Goal: find the strain along [010] under uniaxial stress at which the mean nearest-neighbour distance of AlIn5As6 (Cm) reaches 2.5651 Å, within 0.0006 Å. We run PET-OMAD-S calculations in UPET. The only settings we can calculate are -2, -1, 0, +1 and +2 %.

Starting point 0 %. Result: 2.5605 Å. The current value is too low. Because stretching a crystal usually moves its atoms apart, the search continues with +1 % and gets 2.5628 Å.

The linear estimate from the last two runs points to +2.0 %. We run at +2 %, the closest setting we have, and get 2.5649 Å. The value is close enough to 2.5651 Å, so the search closes after three runs.

Below, every run from this note appears in the order of execution.

| strain (%) | mean nearest-neighbour distance (Å) |
|---|---|
| 0 | 2.5605 |
| 1 | 2.5628 |
| 2 | 2.5649 |